Searching crystals that contain silicon for a target band gap

Which of 13 crystals that contain silicon has a band gap of 2.129 eV, within 0.100 eV? We calculate the band gap for one candidate at a time, with WC in FLEUR. The structures themselves were not relaxed here. That was done before, with PBE.

The mean atomic mass of every candidate is already known. The table lists it.

| candidate | mean atomic mass (u) |
|---|---|
| Si2GeSnO8 (P2/m) | 31.3 |
| RuSi (P2_13) | 64.6 |
| FeSi2 (fluorite) | 37.3 |
| LaPd2Si2 (I4/mmm) | 81.6 |
| HfSiO4 (I4_1/amd) | 45.1 |
| MgSiSb2 (Pna2_1) | 74.0 |
| SrAuSi3 (I4mm) | 73.8 |
| SiTeO4 (Cmmm) | 36.6 |
| Mg4SiSnO8 (F-43m) | 26.6 |
| SiTeH2 (P4/mmm) | 39.4 |
| SiGeO4 (Cmmm) | 27.5 |
| Co2Ni2SiGe (P3m1) | 56.0 |
| Ni2Si (P6_3/mmc) | 48.5 |

The choice follows a trend seen in earlier results for crystals that contain silicon. In these crystals, the band gap mostly falls as the mean atomic mass rises. A higher mean atomic mass usually means a smaller band gap.

For Mg4SiSnO8, the first candidate, the band gap is 2.891 eV. Too high. SiTeO4 has a higher mean atomic mass, namely 36.6 u, so it comes next. It gives 0.306 eV. A straight line through the last two results puts the target at a mean atomic mass of about 29.5 u. Of the crystals left, Si2GeSnO8 comes closest, at 31.3 u. It gives 2.072 eV. So the search has found its crystal. It took three runs.